For CuI (zinc blende), we look for the share of I replaced by Cl that gives a band gap of 1.015 eV, accepting a deviation of 0.020 eV. The runs are done with GPAW 26.7.0 at the SCAN level. Structural relaxation was done beforehand, with PBEsol. For this question, only the settings 0, 25, 50, 75 and 100 % are open to us in the runs.

Run 1 is made at 50 %. Result: 1.132 eV. The value is above the target. A single run does not show the direction, so we try 25 % next and obtain 1.314 eV. A straight line through the last two runs reaches the target at about 66 %. The nearest available setting is 75 %, which gives 1.025 eV. The result is within the tolerance, which completes the search. In total we made three runs.